The goal is a lattice parameter c of 11.8351 Å, within 0.0200 Å, for SiGe2C (P3m1). The setting to adjust is the pressure, and each run uses PBE in VASP 6.6.1. For this exercise, the available settings are limited to 0, 4, 8, 12 and 16 GPa.

A first calculation at 8 GPa yields 11.8936 Å. So far the result is too high, and it is known that pressure usually shortens the lattice parameters. The search therefore continues with 16 GPa and obtains 11.7735 Å. Drawing a straight line through the last two results gives an estimate of about 11.9 GPa. We run at 12 GPa, the nearest available setting, and get 11.8271 Å. With this, the result is within the tolerance and we stop after three runs.